## Searching crystals that contain molybdenum for a wanted value of maximum zone-centre phonon frequency without LO shift

The exercise asked which of 12 crystals that contain molybdenum had a maximum zone-centre phonon frequency without LO shift of 653.65 cm⁻¹, within 20.00 cm⁻¹. The maximum zone-centre phonon frequency without LO shift was calculated with PET-OMat-S in UPET, one candidate at a time.

Each candidate's volume per atom had been calculated earlier. The values were as follows.

| candidate | volume per atom (Å³) |
|---|---|
| Hf4Mo2BN (P-3m1) | 16.065 |
| WMoN2 (Pmm2) | 10.264 |
| ReMoO6 (P4mm) | 13.884 |
| TiCoPtMo (F-43m) | 14.203 |
| TiMoN2 (R-3m) | 9.844 |
| Cr2MoSn6 (C222) | 21.263 |
| K2MoBr3Cl3 (R3m) | 31.030 |
| Hf2MoSiN4 (P4mm) | 10.948 |
| TiMoC2 (P-6m2) | 12.011 |
| MoC2 (P6_222) | 8.778 |
| Al3Mo (I4/mmm) | 15.193 |
| Ca2NiMoO6 (Fm-3m) | 11.976 |

Among crystals that contain molybdenum, earlier results showed that the maximum zone-centre phonon frequency without LO shift was mostly lower where the volume per atom was larger. The search followed this trend. For the first candidate, Hf2MoSiN4, the calculation gave 720.38 cm⁻¹. The last value exceeded the target, so Ca2NiMoO6, with its larger volume per atom of 11.976 Å³, was calculated next, giving 839.17 cm⁻¹. Contrary to the rule of thumb, the value for Ca2NiMoO6 lay further from the target, which showed that volume per atom alone did not decide the outcome. We continued. Since the last result was too high, a candidate with a larger volume per atom was taken. For Hf4Mo2BN (16.065 Å³), 574.56 cm⁻¹ was obtained. From the last two results, a linear estimate gave a volume per atom of about 14.843 Å³. Of those not yet calculated, Al3Mo was nearest at 15.193 Å³. It gave 366.42 cm⁻¹. Against expectation, Al3Mo took the result further from the target. This showed that more than volume per atom was involved, and the search continued. Since the value was below the target, the search moved to a smaller volume per atom with TiMoC2, at 12.011 Å³, which gave 641.23 cm⁻¹. The result was within the tolerance of the target, which identified this crystal as the one sought.